**Tuning the mean nearest-neighbour distance of CuAg2Sn (P3m1) through the pressure**

To find the pressure at which CuAg2Sn (P3m1) attains a mean nearest-neighbour distance of 2.71 Å, within 0.01 Å, we performed a series of PET-OMat-S calculations with UPET 0.3.1. Since runs are possible only at 0, 2.5, 5 and 10 GPa, the answer is restricted to these values.

An initial calculation at 0 GPa yields 2.77 Å.
It is known that pressure usually brings the atoms closer together. As the current result was too high, this pointed to 2.5 GPa as the next setting, and the run there gave 2.75 Å.
Because the value moved towards the target but fell short, we went on to 5 GPa, where the calculation yields 2.73 Å.
Although the change went the right way, it was too small, and the next calculation was therefore made further on, at 10 GPa. It yields 2.70 Å.
This is close enough to the target of 2.71 Å to fall within the tolerance, which ended the search.
An interpolation between the calculated points places the exact value of 2.71 Å at approximately 8.33 GPa.